# Search for the strain along [100] under uniaxial stress at which CsSnIBrCl (P4/mmm) reaches a target minimum direct gap

At which strain along [100] under uniaxial stress does the minimum direct gap of CsSnIBrCl (P4/mmm) reach 0.611 eV, within 0.010 eV? Calculations with GLLB-SC in GPAW answer this. The structures used here were relaxed with r2SCAN in advance. The settings open to calculation are -2.4, -1.2, 0, +1.2 and +2.4 %, and no others.

A first run at 0 % yields 0.734 eV. Too high, with no direction known from one run. A second run at +1.2 % yields 0.741 eV. The result moved away from the target, so -1.2 %, on the other side, is next: 0.609 eV. That is close enough to the target, so the search stops here.